To determine at which biaxial strain in the (0001) plane the mean nearest-neighbour distance of GaInAsP (R3m) comes to 2.441 Å (within 0.002 Å), we performed a series of PET-OMat-S calculations with UPET 0.3.1. Runs can be carried out only at -2, -1, 0, +1 and +2 %, with no intermediate settings.

The first run, at 0 %, gives 2.458 Å.

So far the value is too high. It is known that stretching a crystal usually moves its atoms apart, and the search therefore continues with −1 %, for which we obtain 2.449 Å.

The linear estimate based on the last two runs is about −1.9 %, and the closest setting that can be used, −2 %, gives 2.440 Å.

Since this is within the tolerance, the search is complete after three runs.